For HfGeSn2O8 (Pmmm), I searched for the biaxial strain in the (100) plane that brings the band gap to 1.23 eV ± 0.01 eV. All runs used LDA in GPAW 26.7.0. Structural relaxation was done separately, with PBEsol, before these runs. I can only run calculations at the following settings: -1.6, -0.8, 0, +0.8 and +1.6 %.

I began with a run at -1.6 %, which gave 1.31 eV.

I started at the end of the available range and got a value that was too high. That leaves only the settings on one side, and I continued with 0 %, which gave 1.16 eV.

From a straight line through the last two runs I expected the target near -0.75 %. The run at -0.8 %, the nearest setting, gave 1.23 eV.

At -0.8 % I obtained 1.23 eV, which meets the target. In total I needed three runs.